For WN (WC type), I searched for the biaxial strain in the (0001) plane that gives a volume per atom of 10.264 Å³ within 0.020 Å³, using calculations with PET-MAD-S 1.6 in UPET. Only 0, +1, +2 and +3 % could be used as settings in my runs.

I began with a run at 0 %, which gave 10.133 Å³. Because stretching a crystal usually gives it more volume, and my value was too low, I tried +1 % next and obtained 10.251 Å³. The result is within the tolerance, which ended the search after two runs.